Calculations with HSE06 in VASP 6.6.1 are used to find, among 12 crystals of space group R-3c, a crystal whose minimum direct gap equals 4.6 eV to within 0.1 eV. Only one candidate is calculated at a time. The structures used here were obtained from a previous relaxation with PBE.

The candidates are listed below together with their mean atomic masses, which are known in advance.

<table>
<tr><th>candidate</th><th>mean atomic mass (u)</th></tr>
<tr><td>Cs6Cl4O</td><td>87</td></tr>
<tr><td>AlInO3</td><td>38</td></tr>
<tr><td>Sc2O3</td><td>28</td></tr>
<tr><td>LuCrO3</td><td>55</td></tr>
<tr><td>GaBiO3</td><td>65</td></tr>
<tr><td>Al2S3</td><td>30</td></tr>
<tr><td>LaAlO3</td><td>43</td></tr>
<tr><td>YFeO3</td><td>39</td></tr>
<tr><td>Ga2O3</td><td>37</td></tr>
<tr><td>GaF3</td><td>32</td></tr>
<tr><td>AlF3</td><td>21</td></tr>
<tr><td>YCrO3</td><td>38</td></tr>
</table>

For crystals of space group R-3c, a higher mean atomic mass has been found in earlier results to go mostly with a smaller minimum direct gap, and the selection was guided accordingly.

1. Starting with LaAlO3, a value of 5.6 eV is obtained.
2. This result is too high, so a crystal with a higher mean atomic mass is taken next: LuCrO3, with a mean atomic mass of 55 u. It gives 4.6 eV.

This is within the tolerance of the target, 4.6 eV, and this crystal is therefore identified as the one sought. The search ended after two runs.